Among 12 crystals with the zinc-blende structure, we look for a lattice thermal conductivity at 300 K of 141 W/(m K), within 20 W/(m K). Calculations with PET-OMAD-S in UPET handle one candidate at a time.

For each candidate, the Debye temperature comes from earlier calculations. They are listed below.

```
candidate  elastic Debye temperature (K)
CdSe                                 178
InAs                                 237
CdTe                                 157
BN                                  1775
BeTe                                 321
BeO                                 1189
AlAs                                 367
BP                                   968
TiC                                  514
BeS                                  694
AlN                                  898
SnC                                  450
```

Earlier results for crystals with the zinc-blende structure show a pattern. Those with a higher Debye temperature mostly have a higher lattice thermal conductivity at 300 K. That helps steer the search.

First up is InAs, with a result of 21 W/(m K).

That is too low, so the next candidate should have a higher Debye temperature. The choice is SnC, whose Debye temperature is 450 K. It gives 137 W/(m K).

The result falls within the tolerance. This is the crystal the search set out to find.